**Search among crystals that contain hafnium for a target density**

To find which of 15 crystals that contain hafnium reaches a density of 10.909 g/cm³ within 0.400 g/cm³, we ran PBEsol calculations in the unnamed plane-wave code, one candidate at a time.

The table below gives the known mean atomic mass of each candidate.

| candidate | structure | mean atomic mass (u) |
|---|---|---|
| HfGeO4 | P-3m1 | 52.52 |
| Mg2HfTiO6 | P4/mmm | 37.10 |
| HfPd3 | Cu3Au type | 124.44 |
| HfMn3Fe3Ge6 | P2 | 72.82 |
| BaSrHfTiO6 | P4/mmm | 54.73 |
| HfTaV2Ge2 | P4mm | 101.10 |
| HfTiPb2O6 | Amm2 | 73.68 |
| Zr2Hf2TiO10 | R-3m | 49.82 |
| HfPbO3 | R3m | 86.74 |
| Hf3VN4 | Cmmm | 80.31 |
| HfGeO4 | P6_3mc | 52.52 |
| HfNb | Cm | 135.70 |
| Hf3Ta5C8 | R-3m | 96.02 |
| Zr3HfS8 | P1 | 59.05 |
| HfMo2N | Cmmm | 96.10 |

We used a trend from earlier results for crystals that contain hafnium: those with a higher mean atomic mass mostly have a higher density.

A first calculation for Zr3HfS8 gave 5.064 g/cm³. The value was below the target. We moved to a higher mean atomic mass and took HfTaV2Ge2 (101.10 u), which gave 10.869 g/cm³. The result was within the tolerance, and the search ended with this crystal.